Biaxial strain in the (100) plane needed for the target mean nearest-neighbour distance of RuSn2 (I4/mcm)

At which biaxial strain in the (100) plane does the mean nearest-neighbour distance of RuSn2 (I4/mcm) come to 2.753 Å, within 0.001 Å? We answer this with PBEsol calculations in the unnamed plane-wave code. Calculations can be run at -1.6, -0.8, 0, +0.8 and +1.6 % and at no other settings.

At +1.6 %, the first run gives 2.779 Å. So far the result is too high, and stretching a crystal usually moves its atoms apart. The search therefore moves to 0 %, giving 2.775 Å. Right direction, too short a step. We continue to -0.8 % and get 2.764 Å. The last two runs, joined by a straight line, point to about -1.60 %. The nearest setting available is -1.6 %, which gives 2.753 Å. This is close enough to the target, and the search ends after four runs.